Biaxial strain in the (10-10) plane and the mean nearest-neighbour distance of SiGe3O8 (R-3)

Calculations with PBEsol in Quantum ESPRESSO are used to determine the biaxial strain in the (10-10) plane at which SiGe3O8 (R-3) has a mean nearest-neighbour distance of 1.8334 Å, within 0.0010 Å. Because the runs were restricted to -3, -2, -1 and 0 %, intermediate settings are not considered here.

The search begins at 0 %, where the result is 1.8444 Å.

Given that stretching a crystal usually moves its atoms apart, and that the present value is too high, the setting −1 % follows. Its result is 1.8371 Å.

Since the last step did not go far enough, the setting is moved further in the same direction, to −3 %, where the result is 1.8208 Å.

Between −3 % and −1 % the value passes the target, so the calculation continues at −2 %, giving 1.8298 Å.

The target 1.8334 Å falls between the results for −2 % and −1 %, which are adjacent settings. Both miss the tolerance. Closest: −2 %, at 1.8298 Å. A straight line between the two results crosses the target near −1.5 %.

A complete record of the runs, in the order they were made, is given below.

| strain (%) | mean nearest-neighbour distance (Å) |
|---|---|
| 0 | 1.8444 |
| −1 | 1.8371 |
| −3 | 1.8208 |
| −2 | 1.8298 |